**Matching a required minimum direct gap within films with (11-20) faces that contain sulfur**

Which of 11 films with (11-20) faces that contain sulfur has a minimum direct gap of 0.678 eV, to within 0.040 eV? Each candidate is calculated in turn with PBEsol in VASP 6.6.1. Earlier calculations give the following mean nearest-neighbour distance for the candidates:

| candidate | crystal structure | film | mean nearest-neighbour distance (Å) |
|---|---|---|---|
| Zn3Cd2Te2S3(11-20) | R3m | 6.1 Å | 2.39 |
| MgCd3Se3S(11-20) | R3m | 8.5 Å | 2.53 |
| YTlS2(11-20) | R-3m | 5.9 Å | 2.74 |
| Cd2HgTeS2(11-20) | P3m1 | 8.6 Å | 2.53 |
| GeS(11-20) | R3m | 7.5 Å | 2.43 |
| Mg3HgTe3S(11-20) | P3m1 | 11.1 Å | 2.63 |
| HgPbTeS(11-20) | R3m | 4.8 Å | 2.65 |
| Cd4HgSe4S(11-20) | R3m | 6.4 Å | 2.56 |
| GaCuS2(11-20) | P3m1 | 3.7 Å | 2.19 |
| Pb5Te2Se2S(11-20) | R3m | 6.6 Å | 2.80 |
| MgS2(11-20) | R-3m | 3.9 Å | 2.20 |

The choice is guided by earlier results for films with (11-20) faces that contain sulfur: in these, the minimum direct gap is mostly smaller where the mean nearest-neighbour distance is larger. The search starts with HgPbTeS(11-20), which gives 1.816 eV. Too high, so Pb5Te2Se2S(11-20) is chosen next for its larger mean nearest-neighbour distance of 2.80 Å. Its result is 0.663 eV. This is the crystal being sought, so the search ends here.